Density across crystals that contain gallium: a screening study

Among 9 crystals that contain gallium, the search is for one with a density of 5.2 g/cm³ within 0.1 g/cm³, using rVV10 calculations in the unnamed code, one candidate at a time. Known in advance, the mean atomic mass of the candidates is shown below.

```
candidate    structure  mean atomic mass (u)
GaB2As2P          Amm2                 45.36
Ga2GeBi2S7       P-3m1                 71.20
Ga2Fe2S5         P-3m1                 45.72
ZnAlGaSiAs4        I-4                 61.23
Ga2Ge2Se5        P-3m1                 75.51
Ga2SbI            P3m1                 97.03
GaInAsN            R3m                 68.37
Al2GaB3N6        P-6m2                 20.01
Ga4TeSeS2         P3m1                 68.70
```

In earlier results for crystals that contain gallium, the density is mostly higher where the mean atomic mass is higher. This is used to choose the next candidate.

A first calculation, for Ga2Ge2Se5, yields a density of 5.4 g/cm³.

This is too high, so a crystal with a lower mean atomic mass is next: Ga2GeBi2S7, with 71.20 u. It gives 5.2 g/cm³.

That value lies close enough to 5.2 g/cm³, and this crystal ends the search after two runs.